Which thickness of a film with (110) faces brings the mean nearest-neighbour distance of ZrSi2 (Cmcm) to 2.454 Å, within 0.004 Å? PBEsol calculations in VASP are made at several settings to find out. Runs are available only at 3.6, 7.1, 10.7 and 14.3 Å.

The first run, at 7.1 Å, gives 2.512 Å. Since the value is too high and its trend unknown, the next run goes to 3.6 Å and gives 2.455 Å. This is within the tolerance. The search ends after two runs.